Finding the share of Al replaced by Sc that gives AlN (zinc blende) a target volume per atom

This section searches for the share of Al replaced by Sc at which AlN (zinc blende) has a volume per atom of 13.3 Å³, within 0.2 Å³. The runs use PBEsol in the unnamed plane-wave code. At present, the runs are limited to 0, 25, 50, 75 and 100 %.

The search opens with a run at 25 %, which gives 11.4 Å³. Too low so far. A single point cannot tell which way the value moves, so another run is made at 50 %, giving 12.3 Å³.

Drawing a straight line through the last two results puts the target near 78 %. The closest setting on offer, 75 %, gives 13.2 Å³. This is within the tolerance, so the search ends here.

Below is a record of each run described so far, listed in the order in which it was carried out.

```
share replaced (%)  volume per atom (Å³)
25                                  11.4
50                                  12.3
75                                  13.2
```